The aim was a density of 9.86 g/cm³ for ZrHfN (Cmmm), within 0.01 g/cm³, by varying the strain along [010] under uniaxial stress. Calculations used r2SCAN in the unnamed plane-wave code. Only -2, -1, 0, +1 and +2 % are available as settings for the runs.

The run at 0 % gives 9.97 g/cm³. The current result is too high. Because stretching a crystal usually lowers its density, the search moved to +1 %, which gave 9.91 g/cm³. A straight line through the last two runs reaches the target at about +1.8 %. The nearest available setting is +2 %, which gives 9.86 g/cm³. The search ends at +2 %, which gives 9.86 g/cm³. This took three runs.